The question addressed was at what strain along [100] under uniaxial stress the density of LaYAl2O6 (Imm2) would be 5.779 g/cm³, with a tolerance of 0.005 g/cm³. It was answered by a series of PET-OMat-S calculations in UPET. Runs were possible only at the following settings: -1.6, -0.8, 0, +0.8 and +1.6 %.

Starting at -1.6 %, the calculation gave a value of 5.859 g/cm³. The current value was too high, and because stretching a crystal usually lowers its density, the search turned to the side this implied. At 0 % the result was 5.807 g/cm³.

The last two results, joined by a straight line, pointed to roughly +0.86 %. Since +0.8 % was the nearest available setting, the run was made there, giving 5.781 g/cm³. As this was within the tolerance, the search stopped at that point.